# Screening crystals of space group R3m for a target elastic constant C11

We search 10 crystals of space group R3m for an elastic constant C11 of 56.6 GPa, allowing a deviation of 2.0 GPa. The calculations, one candidate at a time, use rev-vdW-DF2 in CP2K.

Earlier calculations already give the volume per atom for each candidate, as listed in the following table.

```
candidate,volume per atom (Å³)
GeSb2Se4,26.57
GeSb2Te2Se2,29.21
Ge4Se3S,23.35
Al5As3P2,22.36
SnBiSbTe4,34.64
Al2TeSe,28.44
GeSnS2,23.17
Hg2TeSe,33.78
ZnPb3Se3S,32.61
AlGaSbAs,27.03
```

We can guide the search with a trend seen in earlier results for crystals of space group R3m: where the volume per atom is larger, the elastic constant C11 is mostly lower. We begin the search with GeSnS2, obtaining an elastic constant C11 of 93.9 GPa. Because the value is above the target, we look for a larger volume per atom and take GeSb2Te2Se2 (29.21 Å³). Its result is 80.7 GPa. Too high. A crystal with a larger volume per atom should bring us closer, so we try Hg2TeSe with 33.78 Å³, which gives 57.5 GPa. This crystal is therefore the one we were looking for, and the search ends here.